At which biaxial strain in the (0001) plane does Li2SbOF5 (P3_1) reach a density of 3.84 g/cm³, within 0.01 g/cm³? We answer this with PBE calculations in VASP. Runs can only be done at -1.6, -0.8, 0, +0.8 and +1.6 %.

The first run, at 0 %, gives 3.95 g/cm³. It is known that stretching a crystal usually lowers its density. As the current value is too high, the search moves to +0.8 % and obtains 3.90 g/cm³. Next, a linear estimate: about +1.76 %. The nearest available setting is +1.6 %, and it gives 3.84 g/cm³. This lies within the tolerance of the target, so the search ends after three runs.